We search 11 crystals of space group C222 for a band gap of 1.833 eV, within 0.200 eV, running optB88-vdW in CP2K on a single candidate at each step. A relaxation with PBE precedes these calculations and supplies the crystal structures.

Below, each candidate appears with its known mean atomic mass.

| candidate | mean atomic mass (u) |
|---|---|
| HfTi2SnS8 | 54.1 |
| Ta2NbSi6 | 69.3 |
| ZrSi2O6 | 27.0 |
| TiSi2O6 | 22.2 |
| HfTi3Si8 | 45.6 |
| Sn2CO6 | 38.4 |
| Si2SnO6 | 30.1 |
| WMo2Si6 | 60.5 |
| Hf3TiSi8 | 67.3 |
| HfSi2O6 | 36.7 |
| Ta2NbGe6 | 99.0 |

Among crystals of space group C222, a higher mean atomic mass mostly goes with a smaller band gap, according to earlier results. The search uses this to choose among the candidates.

The first candidate is WMo2Si6, with a band gap of 0.000 eV. Too low, so we turn to Sn2CO6, whose mean atomic mass of 38.4 u is lower. It gives 1.749 eV. This crystal matches the target of 1.833 eV, so no further candidate is needed.